For Sb4Te5Se (Cm), we seek the pressure at which the density comes to 7.77 g/cm³ within 0.06 g/cm³, using PET-OMat-S+D3(BJ) calculations in UPET. Calculations are available only at 0, 2, 4 and 8 GPa, so the answer must be chosen from these settings.

In the first run, at 0 GPa, the value obtained is 6.56 g/cm³. The value so far is too low. Since pressure raises the density, the next run uses 2 GPa, which gives 7.00 g/cm³.

The last two points, joined by a straight line, meet the target at roughly 5.5 GPa. The closest available setting is 4 GPa, with a result of 7.32 g/cm³. From a linear estimate based on the last two runs, the target should lie near 6.8 GPa. The run at 8 GPa, the nearest available setting, gives 7.80 g/cm³. This meets the target of 7.77 g/cm³ within the tolerance, and no further runs are needed.